We look for the biaxial strain in the (001) plane that gives CoPtIrRuSi8 (Pmm2) a strain normal to the plane of 2.39 %, within 0.40 %. Each run is a PBEsol calculation in the unnamed code. Runs were possible at a fixed set of settings only. These were -2.4, -1.2, +1.2 and +2.4 %.

We start at +2.4 %. The result is -2.77 %. The current value is too low. Here the physics helps, since a crystal that is stretched in a plane usually gets thinner across it. The next setting is therefore -1.2 %. It gives 2.38 %. The value is within the tolerance. No further runs are needed.